Using LDA in Quantum ESPRESSO 7.5, I calculate the mean nearest-neighbour distance of one candidate at a time, looking among 14 crystals of two elements for a value of 2.49 Å within 0.03 Å. Each candidate's mean atomic mass is known in advance. The table gives it.

| candidate | structure | mean atomic mass (u) |
|---|---|---|
| TaNb | Cmmm | 137 |
| TaMo2 | I4/mmm | 124 |
| ZnAu | CsCl type | 131 |
| Ti2S | CdI2 type | 43 |
| Sc2C | CdI2 type | 34 |
| HfSi2 | Fddd | 78 |
| BaZn | CsCl type | 101 |
| Sn3N4 | Fd-3m | 59 |
| BeO | rock salt | 13 |
| NiCu | R-3m | 61 |
| Si3C | R3m | 24 |
| PdS2 | Pa-3 | 57 |
| MnAl | CsCl type | 41 |
| NbS | WC type | 62 |

Within crystals of two elements, earlier results link a higher mean atomic mass to a larger mean nearest-neighbour distance in most cases. I let this steer the search.

I start with Si3C, which gives 2.00 Å. That is too low, so I turn to a crystal with a higher mean atomic mass: HfSi2, at 78 u. It gives 2.60 Å. A straight line through the last two results puts the target at a mean atomic mass of about 68 u. Of those left, NbS comes nearest (62 u), and it gives 2.49 Å. The result is close enough to 2.49 Å. I take this crystal as the answer.